Which of the 11 films that contain cadmium has an electron affinity of 3.85 eV, give or take 0.03 eV? I checked one candidate at a time with AM05 calculations in SIESTA 5.4.2.

From calculations done before, the band gap of each candidate is as follows:

```
candidate,crystal structure,film,band gap (eV)
MgCd2HgSe4(010),Cm,10.7 Å,1.44
Cd3Hg3Te2Se4(11-20),–,"7 Å, Se at the surface",0.97
Cd2Si2SbP3(11-20),–,"8 Å, Sb at the surface",0.40
Cd2Si2AsP3(11-20),–,"8 Å, As at the surface",0.48
Zn3Cd2S5(11-20),R3m,7.8 Å,2.44
CdSiP2(11-20),–,"8 Å, P at the surface",0.49
ZnCd2SeS2(11-20),P3m1,8.3 Å,1.98
Cd3Hg3Te2S4(11-20),–,"7 Å, S at the surface",0.75
Cd2SeS(11-20),P3m1,6.3 Å,2.08
HgCdTe2(11-20),P3m1,9.2 Å,1.47
Cd3TeSeS(010),Cm,8.7 Å,1.68
```

Earlier results for films that contain cadmium show that those with a larger band gap mostly have a smaller electron affinity, so I used that to guide the choice.

First up was Cd3Hg3Te2Se4(11-20), with a result of 4.47 eV.

The value was above the target. Going to a larger band gap meant Cd2SeS(11-20), at 2.08 eV, which gave 3.86 eV.

That matches the target of 3.85 eV, so the search among the crystals ended here after two runs.